# Finding the pressure that gives Te6H2C7 (P-1) the wanted density

At which pressure does the density of Te6H2C7 (P-1) reach 4.5 g/cm³, within 0.1 g/cm³? I answer this question with r2SCAN+rVV10 calculations in the unnamed code. The settings at which I am able to carry out runs are 0, 1.5, 3 and 4.5 GPa.

I begin at 1.5 GPa, which gives 4.9 g/cm³. My result is too high at this point. Since pressure raises the density, the next setting should be 0 GPa. It gives 4.5 g/cm³. This is within the tolerance, so the search ends here.